We have been working through 9 crystals of three elements to find one with a bulk modulus of 188 GPa, within 8 GPa, by calculating the bulk modulus of each candidate in turn with PBE in GPAW 26.7.0. Previous calculations provide the mean nearest-neighbour distance for all candidates, which are summarised in the table that follows.

| candidate | structure | mean nearest-neighbour distance (Å) |
|---|---|---|
| TaCo2Ru | P4/mmm | 2.6379 |
| Al6CuPt2 | P-3m1 | 2.5458 |
| CdHg2Se3 | P3m1 | 2.6979 |
| AlGa2As3 | I-4m2 | 2.4898 |
| HfTiS4 | Pc | 2.4568 |
| Fe3SnC | Pm-3m | 2.0795 |
| SiGe3C4 | Pm-3m | 2.1528 |
| K2IBr | P4/mmm | 3.5990 |
| YSc2N3 | P-3m1 | 2.3054 |

Among crystals of three elements, a larger mean nearest-neighbour distance has generally gone together with a lower bulk modulus in earlier results, so the search was steered accordingly.

1. The search opened with AlGa2As3, which gave 64 GPa.
2. This is too low, so we turned next to a crystal with a smaller mean nearest-neighbour distance, namely Fe3SnC, whose mean nearest-neighbour distance is 2.0795 Å. It gave 235 GPa.
3. From a linear estimate based on the last two results we expected the target near a mean nearest-neighbour distance of 2.1923 Å, so we took SiGe3C4, the closest remaining candidate at 2.1528 Å, and obtained 187 GPa.

The search therefore stopped with this crystal as the one being looked for.